# Matching a target formation energy within crystals of three elements

Question: which of the 15 crystals of three elements reaches a formation energy of -3.4352 eV/atom, within 0.1000 eV/atom? It is answered by calculating one candidate at a time with PBEsol in the unnamed code.

Known in advance is the mean atomic mass of every candidate:

```
candidate         structure  mean atomic mass (u)
VWO5                   Amm2                  45.0
AgAuSn                  R3m                 141.2
Pt5Si3Ge2            P4/mmm                 120.5
MnAg6O4              P6_3mc                  69.7
Hf7TaC5                  Cm                 114.6
RhIrO4                 Cmmm                  59.9
MgHg2S3                Imm2                  86.9
Mn5Ni4Pt3                Pm                  91.2
CuAgSn         half-Heusler                  96.7
Nb4V2C3               P-3m1                  56.6
Cu4PbP10                R3m                  51.4
Zr3HfO8                  P1                  48.3
Ni5GeAs              P4/mmm                  63.0
CsSrF3     cubic perovskite                  55.5
CrWN2                    Cm                  66.0
```

Guide for the choice: in earlier results for crystals of three elements, the formation energy is mostly higher where the mean atomic mass is higher.

1. For Ni5GeAs, the first candidate, the calculation gives -0.2956 eV/atom.
2. The result lies above the target, so Zr3HfO8, whose mean atomic mass is lower at 48.3 u, is tried. It gives -3.5163 eV/atom.

This is the crystal that was looked for, so the search ends here.